At which strain along [010] under uniaxial stress does HfZn2SnN4 (Pc) attain a volume per atom of 13.83 Å³, within a tolerance of 0.01 Å³? Calculations with PBE in the unnamed plane-wave code are used to answer this. Calculations are available only at the following settings: -0.75, 0, +0.75 and +1.5 %.

A first calculation is carried out at −0.75 %. It gives 13.79 Å³. With the value too low, the relation that stretching a crystal usually gives it more volume determines the side on which to continue. The run at +0.75 % returns 13.87 Å³. Fitting a straight line to the two most recent runs gives an estimate of about 0.00 %. The nearest setting that can be used is 0 %, where the result is 13.83 Å³. The deviation from 13.83 Å³ is within the tolerance. The search is therefore complete after three runs.